**Screening crystals that contain tin for a target band gap**

Out of 12 crystals that contain tin, one is sought whose band gap equals 0.48 eV within 0.09 eV. The band gap is computed candidate by candidate with PBEsol in CP2K. The mean nearest-neighbour distance of every candidate is known from earlier calculations. The following table collects these values.

```
candidate,structure,mean nearest-neighbour distance (Å)
CeSnO4,P4/mmm,2.29
SrSnO3,Pnma,2.18
GeSn2N4,P2_1/m,1.94
Hg2Sn2PbS5,I4/mmm,2.73
SiSn3O8,C2/m,1.92
LiAgSn2,P-3m1,2.77
CsSnBrCl2,P4/mmm,3.05
Sn5Se4O,I4/mmm,2.76
Si2SnO6,C222,1.66
SiGe5Sn4,R3m,2.60
SiSn2,Imm2,2.66
Ba2SnO4,I4/mmm,2.26
```

In crystals that contain tin, the band gap and the mean nearest-neighbour distance have mostly varied in opposite directions in earlier results. The search relies on this tendency when choosing candidates. First, Ba2SnO4 is examined. Its band gap is 2.23 eV. The target lies below this value. The next crystal should have a larger mean nearest-neighbour distance, and CsSnBrCl2, at 3.05 Å, is chosen. Its result is 0.51 eV. This crystal is therefore the one sought, and the search ends.